We search 12 point defects in crystals that contain aluminium for a substitution energy of -1.213 eV, with a tolerance of 0.100 eV. Candidates are calculated one by one using PBEsol in VASP. Previous calculations provide the change in volume per atom of each candidate. The table lists them.

<table>
<tr><th>candidate</th><th>crystal structure</th><th>defect</th><th>change in volume (%)</th></tr>
<tr><td>AlGaAsP</td><td>P3m1</td><td>In-doped, cell of 32 atoms</td><td>1.454</td></tr>
<tr><td>NbAl6W</td><td>Cmmm</td><td>Sn-doped, cell of 32 atoms</td><td>1.668</td></tr>
<tr><td>LiAlO2</td><td>R-3m</td><td>P-doped, −0.75% biaxial strain in the (0001) plane, cell of 28 atoms</td><td>4.870</td></tr>
<tr><td>AlGa5As6</td><td>R3</td><td>O-doped, cell of 24 atoms</td><td>-3.530</td></tr>
<tr><td>TiTaAlC</td><td>P-3m1</td><td>Zn-doped, cell of 32 atoms</td><td>0.041</td></tr>
<tr><td>Ti4AlSbC2</td><td>P-6m2</td><td>Sn-doped, cell of 32 atoms</td><td>0.691</td></tr>
<tr><td>AlGaAg2O4</td><td>P-3m1</td><td>Sn-doped, cell of 32 atoms</td><td>3.690</td></tr>
<tr><td>Li3MgAl4</td><td>P-4m2</td><td>Zn-doped, cell of 32 atoms</td><td>0.463</td></tr>
<tr><td>AlGa3P4</td><td>P-4m2</td><td>As-doped, cell of 32 atoms</td><td>0.764</td></tr>
<tr><td>Al2In4PN5</td><td>Cm</td><td>Zn-doped, cell of 24 atoms</td><td>0.196</td></tr>
<tr><td>GaAlAs2</td><td>R3m</td><td>In-doped, cell of 28 atoms</td><td>1.476</td></tr>
<tr><td>TiNbAl10</td><td>P312</td><td>Sn-doped, cell of 36 atoms</td><td>1.469</td></tr>
</table>

Among point defects in crystals that contain aluminium, a larger change in volume per atom has mostly gone with a higher substitution energy in earlier results. The search uses this to choose candidates.

The search begins with P-doped LiAlO2, which gives 9.928 eV.

The value is too high. O-doped AlGa5As6, with a smaller change in volume per atom of -3.530 %, comes next and gives -1.230 eV.

With this result the target of -1.213 eV is met, and the search among the crystals is complete.